The question was at which share of Cs replaced by Rb the lattice parameter c of CsGaS2 (C2/c) reached 5.900 Å, within 0.002 Å. We answered it with r2SCAN calculations in VASP. Runs were possible only at 0, 25, 50, 75 and 100 %.

We started at 75 %. The result was 5.893 Å. This was too low. With one run only, the direction was unknown. A run at 25 % gave 5.912 Å. The linear estimate from the last two runs was about 57 %. The nearest setting we could use was 50 %. There the value was 5.900 Å. The target was 5.900 Å, and this result fell within the tolerance. The search ended.

For reference, every run is listed below in the order it was made.

```
share replaced (%)  c (Å)
75                  5.893
25                  5.912
50                  5.900
```